We search 10 crystals that contain iridium for a density of 13.00 g/cm³, within 0.30 g/cm³, calculating one candidate at a time with PBEsol in VASP 6.6.1. Below, the mean atomic mass is listed for each candidate. These values are already known.

| candidate | mean atomic mass (u) |
|---|---|
| PdIrGe (Pm) | 123.76 |
| CuIr (P3m1) | 127.88 |
| LiCuIr2O6 (R3) | 55.09 |
| Mn6NiIrN2 (P4/mmm) | 60.86 |
| YScIr4 (F-43m) | 150.46 |
| IrW (Cmmm) | 188.03 |
| Pd2PtIrSi2Ge2 (Pm) | 100.20 |
| IrRuMo2Si8 (Cmmm) | 59.16 |
| Al3Cu2Ir (Cmmm) | 66.71 |
| InCuAgIr (Pmmm) | 119.61 |

Among crystals that contain iridium, a higher mean atomic mass has mostly gone with a higher density in earlier results, and the search uses this.

The first candidate is Al3Cu2Ir, with a density of 8.48 g/cm³.

Since the value falls short of the target, InCuAgIr follows, with a higher mean atomic mass of 119.61 u. It yields 12.92 g/cm³.

This result lies within the tolerance, which identifies the crystal being searched for.